# Mean nearest-neighbour distance of Li2Te (antifluorite) as a function of strain along [001] under uniaxial stress

The strain along [001] under uniaxial stress at which the mean nearest-neighbour distance of Li2Te (antifluorite) comes to 2.7798 Å, within 0.0009 Å, is sought. Calculations were performed with PET-OMAD-S in UPET. No settings other than -4.5, -3, -1.5 and 0 % were considered in the calculations.

The first run, at 0 %, gives 2.7918 Å. The next run used −1.5 %, which gave 2.7862 Å. This setting was chosen on the side indicated by physics, since stretching a crystal usually moves its atoms apart and the preceding value was too high. A straight line through the last two runs reaches the target at about −3.2 %. The nearest available setting is −3 %, which gives 2.7798 Å. This value lies within the tolerance, so the search was concluded after three runs.